**Search among crystals that contain gallium for a set band gap**

Using GPAW with rSCAN, we calculate the band gap of 12 crystals that contain gallium one by one until one comes to 1.40 eV, within 0.08 eV. For every candidate, the mean atomic mass is known beforehand and given below.

| candidate | mean atomic mass (u) |
|---|---|
| AlGa3P4 (Amm2) | 45.01 |
| AlGaAsP (Pmm2) | 50.65 |
| GaAs (zinc blende) | 72.32 |
| VGa2 (P6_422) | 63.46 |
| Ga2SeS (Pmn2_1) | 62.62 |
| AlGa5As6 (P3m1) | 68.76 |
| Ga4TeSeS2 (Pm) | 68.70 |
| ZrGa3 (I4/mmm) | 75.10 |
| GaSb (zinc blende) | 95.74 |
| YGaO3 (R-3c) | 41.33 |
| GaAlAs2 (P-4m2) | 61.64 |
| Ga2AsP (R3m) | 61.34 |

Among crystals that contain gallium, a higher mean atomic mass has mostly gone with a smaller band gap in earlier results, and the search uses this as a guide. The calculation for AlGa3P4, the first candidate, yields a band gap of 1.89 eV. Since the value is above the target, we turn to Ga2AsP, with a higher mean atomic mass of 61.34 u. It returns 1.41 eV. This crystal falls within the tolerance and is therefore the match. The search took two runs.